A wanted minimum direct gap among crystals of space group I-4: search notes

Among 13 crystals of space group I-4, I want the one whose minimum direct gap comes to 4.373 eV within 0.090 eV. The minimum direct gap is calculated with SCAN in VASP, candidate by candidate. The structures were relaxed beforehand with PBEsol, not with the method used here.

I already have the mean atomic mass for each of them:

```
candidate   mean atomic mass (u)
Si5GeN8                     23.2
YTlGe2N4                    61.8
LiZnPS4                     33.1
Y2WSiO8                     43.1
Cu2ZnSnS4                   54.9
Cr2AgBiO8                   45.7
BaSrHfTiO6                  54.7
Al5AsP4                     33.4
Mg2SiSnP4                   39.9
Mg2SiSnAs4                  61.9
Ga2CdTe4                   108.9
CsLaAu4O8                   84.8
Ga2CdGeN4                   47.6
```

My choice follows earlier results for crystals of space group I-4, in which a higher mean atomic mass mostly came with a smaller minimum direct gap.

1. The first crystal I calculate is Ga2CdGeN4, with a minimum direct gap of 1.213 eV.
2. Too low. I switch to a lower mean atomic mass, choosing Si5GeN8 at 23.2 u: 4.316 eV.

This is the crystal I was looking for, and the search ends after two runs.